Screening cadmium-doped crystals that contain magnesium by change in volume per atom

Calculations with PBEsol in the unnamed plane-wave code are run on one candidate at a time to find which of 14 cadmium-doped crystals that contain magnesium has a change in volume per atom of -0.509 %, within 0.100 %. Earlier calculations give the distance to the site's neighbours of each candidate, and these values are listed in the following table.

| candidate | crystal structure | defect | mean distance to neighbours (Å) |
|---|---|---|---|
| MgAl2O4 | Cmcm | Cd-doped, cell of 70 atoms | 2.1533 |
| MgMnCr4Se8 | F-43m | Cd-doped, cell of 28 atoms | 2.7318 |
| Mg2InAgTe4 | I-42m | Cd-doped, cell of 40 atoms | 2.7998 |
| LiMg7 | P-6m2 | Cd-doped, +0.5% biaxial strain in the (0001) plane, cell of 24 atoms | 3.1355 |
| Mg4Ag3Au | Im-3m | Cd-doped, cell of 32 atoms | 2.8695 |
| Mg2ZnSe2S | Cmc2_1 | Cd-doped, cell of 48 atoms | 2.5574 |
| MgAl2Cu | Cmcm | Cd-doped, cell of 48 atoms | 2.9855 |
| Mg2AlAgTe4 | I-42m | Cd-doped, cell of 40 atoms | 2.7901 |
| MgInAg2F7 | Imma | Cd-doped, cell of 44 atoms | 2.2384 |
| Mg2ZnO3 | P-3m1 | Cd-doped, cell of 36 atoms | 2.2134 |
| MgCu2GeTe4 | I-42m | Cd-doped, cell of 32 atoms | 2.7865 |
| Mg2InCuS4 | I-42m | Cd-doped, cell of 32 atoms | 2.5217 |
| MgAu2Sn2Pb | R3m | Cd-doped, cell of 24 atoms | 3.1278 |
| MgGaInO4 | R3m | Cd-doped, cell of 28 atoms | 2.2599 |

Among cadmium-doped crystals that contain magnesium, earlier results indicate that a larger distance to the site's neighbours mostly goes with a smaller change in volume per atom, so the search was steered by the distance to the site's neighbours of each candidate.

The first candidate is Cd-doped Mg2InCuS4, which gives 3.236 %.

To bring the value down, the search turns to Cd-doped LiMg7, which has a larger distance to the site's neighbours of 3.1355 Å. Its result is -0.538 %.

With -0.538 %, Cd-doped LiMg7 meets the target of -0.509 % after two runs.